This entry records the search for a crystal, among 11 films that contain silicon, with an electron affinity of 3.65 eV, within 0.06 eV. The electron affinity is calculated with r2SCAN in GPAW 26.7.0, one candidate at a time. The structural parameters on which these values rest were obtained in an earlier relaxation with PBE. Earlier calculations provide the band gap for every candidate, as given in the following table.

```
candidate       crystal structure                    film  band gap (eV)
SiC(110)              zinc blende        10.8 Å, H-capped          2.209
CdSiAs2(11-20)                  –  8 Å, As at the surface          0.518
SiO2(100)                       –   8 Å, O at the surface          5.440
SiGe3(11-20)                 P3m1        10.0 Å, H-capped          1.363
Si2Sn(11-20)                P-3m1         4.1 Å, H-capped          2.225
LiSi2N3(110)                    –  9 Å, Li at the surface          4.174
Si3Sn(11-20)                  R3m         8.1 Å, H-capped          1.385
SiSe2(110)                  I-42d                  12.1 Å          2.281
Si2GeC(100)                Pmn2_1                   8.6 Å          0.531
Si3GeSn2(010)                  Cm         4.1 Å, H-capped          2.040
SiGe(100)                    Pnma         9.8 Å, H-capped          0.914
```

Among films that contain silicon, earlier results indicate that a larger band gap mostly goes with a smaller electron affinity. The choice of candidates follows this trend.

1. The initial calculation, for Si2Sn(11-20), returns 3.02 eV.
2. With the value too low, SiGe3(11-20) is chosen next for its smaller band gap of 1.363 eV. The calculation returns 3.35 eV.
3. A linear estimate from the two most recent results places the target near a band gap of 0.579 eV. The closest remaining candidate is Si2GeC(100) (0.531 eV), which yields 4.43 eV.
4. From the last two results, a linear estimate suggests a band gap of about 1.132 eV. The nearest candidate still available is SiGe(100), with a band gap of 0.914 eV. It returns 3.67 eV.

The target is reached for SiGe(100), at 3.67 eV, after four runs in total.